We want the biaxial strain in the (001) plane that brings the strain normal to the plane of SrHF (half-Heusler) to 1.27 %, allowing 0.10 % either way. Calculations with PET-OMAD-S+D3(BJ) in UPET settle this. The settings we can compute are limited to -1.5, -0.75, +0.75 and +1.5 %.

At +1.5 %, the first run gives -1.18 %. So far the result is too low. We know that a crystal that is stretched in a plane usually gets thinner across it, and that points the search toward +0.75 %. The run with +0.75 % gave -0.60 %. A linear estimate based on the last two runs gives about -1.67 %. The closest available choice is -1.5 %, which yields 1.27 %. With that, the result is within the tolerance and the search is done.

Below is the full list of runs described so far, in the order in which they were made.

| strain (%) | normal strain (%) |
|---|---|
| 1.5 | -1.18 |
| 0.75 | -0.60 |
| -1.5 | 1.27 |